# Which biaxial strain in the (11-20) plane gives SiO2 (P6_222) the wanted mean nearest-neighbour distance

At which biaxial strain in the (11-20) plane does the mean nearest-neighbour distance of SiO2 (P6_222) reach 1.619 Å, within 0.001 Å? We answer this with MACE-MPA-0 calculations in MACE 0.3.16. The available runs cover -0.8, 0, +0.8 and +1.6 % and no other settings.

We start at 0 % and obtain 1.622 Å. The value so far is too high. Since stretching a crystal usually moves its atoms apart, the search moves to -0.8 %, which gives 1.619 Å. With the result inside the tolerance around the target of 1.619 Å, the search finishes after two runs.